# Finding the biaxial strain in the (111) plane that gives Ni3Pt (Cu3Au type) a wanted density

At what biaxial strain in the (111) plane does Ni3Pt (Cu3Au type) have a density of 12.51 g/cm³, to within 0.03 g/cm³? I find out with calculations in MACE, using MACE-MPA-0. The available settings are limited to -1, 0, +1 and +2 %. No other settings can be run.

At 0 % the result is 12.62 g/cm³. So far the result is too high. It is known that stretching a crystal usually lowers its density. This points me to +1 %, and that run gives 12.45 g/cm³. I end the search without a match. Between 0 % and +1 %, two neighbouring settings, the result passes 12.51 g/cm³, yet both fall outside the tolerance. Of the two, +1 % comes closest with 12.45 g/cm³. Interpolating linearly, I place the target at about +0.6 %.